Finding the pressure at which Si5GeN8 (I-4) reaches a target minimum direct gap

The goal is a minimum direct gap of 3.994 eV for Si5GeN8 (I-4), within 0.010 eV, by adjusting the pressure. The runs below were done with PBEsol in VASP. The set of settings is fixed at 0, 4, 8 and 12 GPa, and runs outside that set are not possible.

Starting at 4 GPa, the calculation gives 3.869 eV. The result falls short of the target, but one point gives no direction. A run at 12 GPa gives 3.996 eV. That is within tolerance of the target, so the search stops here.